This section looks among 10 crystals that contain arsenic for one whose refractive index lies within 0.03 of 2.53. Each candidate was calculated in turn with r2SCAN in the unnamed code.

Earlier calculations give the minimum direct gap for every candidate, as shown below.

```json
[
  {"candidate": "Al5GaAs3P3 (P3m1)", "minimum direct gap (eV)": 1.99},
  {"candidate": "Ba2TaAsO6 (Fm-3m)", "minimum direct gap (eV)": 2.61},
  {"candidate": "Al3SbAs2 (I-4m2)", "minimum direct gap (eV)": 1.62},
  {"candidate": "AlGa3AsP3 (Cm)", "minimum direct gap (eV)": 1.95},
  {"candidate": "MgAs2O6 (C2/m)", "minimum direct gap (eV)": 3.55},
  {"candidate": "Zr2As3PS12 (Pm)", "minimum direct gap (eV)": 1.61},
  {"candidate": "SrCa2As2 (P-3m1)", "minimum direct gap (eV)": 2.30},
  {"candidate": "Al2AsP (R3m)", "minimum direct gap (eV)": 2.63},
  {"candidate": "ZnSiAs2 (I-42d)", "minimum direct gap (eV)": 1.43},
  {"candidate": "AlGa2AsP2 (C222_1)", "minimum direct gap (eV)": 1.78}
]
```

Earlier results for crystals that contain arsenic show that those with a larger minimum direct gap mostly have a lower refractive index, and I used this to guide the choice.

I began with MgAs2O6, which gave 1.78. To bring the value up, I chose SrCa2As2, whose minimum direct gap is smaller at 2.30 eV. Its result was 2.53. Its value matches the target of 2.53 within the tolerance, so this is the crystal I was looking for.